The target is a band gap of 6.9 eV, within 0.2 eV. There are 11 crystals that contain chlorine to choose from. Candidates are calculated one by one, using HSE06@PBE in GPAW. A separate method was used for the structures. They were relaxed with PBEsol first.

The mean atomic mass is already available for all candidates. The table gives it.

```
candidate  structure  mean atomic mass (u)
Na3ClF2         C2/c                    24
CaPbCl4         R-3m                    65
NaLiCl2         R-3m                    25
KCl        rock salt                    37
Tl2BrCl         R-3m                   131
Cs3RbCl4       Im-3m                    78
Li6MgCl8       Fm-3m                    23
CaCl2           Pnnm                    37
CsRbSnCl6      F-43m                    61
Na3BrCl2        Immm                    37
TlPbBrCl2       Pmma                   112
```

Among crystals that contain chlorine, a higher mean atomic mass mostly goes with a smaller band gap. Earlier results show this. We use it to pick the next candidate.

The search begins with CaPbCl4. The band gap is 5.1 eV. The result is below the target. A crystal with a lower mean atomic mass is needed. NaLiCl2 has a mean atomic mass of 25 u, and it gives 6.9 eV. This crystal meets the target of 6.9 eV. The search is complete.